The aim is to find the biaxial strain in the (010) plane at which the volume per atom of Cu2GeSe3 (Imm2) reaches 21.504 Å³, within 0.030 Å³. This is determined with r2SCAN calculations in the unnamed code. Runs are available at -1, -0.5, 0, +0.5 and +1 % and at no intermediate or further settings.

The first run, at 0 %, gives 21.571 Å³. So far the result is too high. From physics, stretching a crystal usually gives it more volume. Accordingly, -1 % was run next, and it gave 21.301 Å³. The results at -1 % and 0 % enclose the target. A run at -0.5 %, which lies between these settings, gives 21.435 Å³. No available setting meets the target. The neighbouring settings -0.5 % and 0 % give results on either side of 21.504 Å³, both outside the tolerance. 0 % comes closest with 21.571 Å³, and linear interpolation places the target at about -0.25 %.